One candidate at a time, the elastic constant C33 of 8 crystals of space group P4/mmm that contain nickel is calculated with MEAM in LAMMPS 22 Jul 2025 until one comes to 275 GPa, within 2 GPa.

The table lists the mean nearest-neighbour distance of every candidate, taken from earlier calculations.

| candidate | mean nearest-neighbour distance (Å) |
|---|---|
| Al5CoNi4 | 2.4794 |
| MnFe3Ni12 | 2.5087 |
| Mn3Fe2Ni5 | 2.4756 |
| MnCoNi6 | 2.4969 |
| Fe7Co4Ni3 | 2.4627 |
| Fe2CoNi | 2.4620 |
| Mn4Co3Ni | 2.4558 |
| Mn3Co2Ni | 2.4574 |

The choice follows a trend seen in earlier results for crystals of space group P4/mmm that contain nickel: where the mean nearest-neighbour distance is larger, the elastic constant C33 is mostly higher.

1. For Mn4Co3Ni, the first candidate, the elastic constant C33 comes out as 195 GPa.
2. The result falls short of the target. Next is a crystal with a larger mean nearest-neighbour distance, MnFe3Ni12 (2.5087 Å), which gives 274 GPa.

This is the crystal sought, and the search ends.